The biaxial strain in the (010) plane is varied until the density of states near the Fermi level of TiWSi2 (Pmn2_1) equals 0.43 states/eV per atom to within 0.01 states/eV per atom. Each run is a calculation with r2SCAN in VASP 6.6.1. Runs can be carried out at -3.6, -2.4, -1.2 and 0 % only.

The first run, at -2.4 %, gives 0.54 states/eV per atom. The result lies above the target. To establish which way the value moves, a further run is made at -3.6 %. It yields 0.62 states/eV per atom. On a linear estimate from the last two runs, the target lies near -0.7 %. The closest setting available is -1.2 %, and the result there is 0.46 states/eV per atom. Moving in the same direction as before, the next run is made at 0 %. It gives 0.41 states/eV per atom. Since -1.2 % and 0 % are neighbours and their results fall on either side of 0.43 states/eV per atom without meeting the tolerance, no further setting remains to be tried. Of the two, 0 % comes closest, with 0.41 states/eV per atom. Interpolating linearly gives an estimate of about -0.5 %.

For reference, all runs described above are summarised below in chronological order.

| strain (%) | DOS within 0.2 eV of the Fermi level (states/eV per atom) |
|---|---|
| -2.4 | 0.54 |
| -3.6 | 0.62 |
| -1.2 | 0.46 |
| 0 | 0.41 |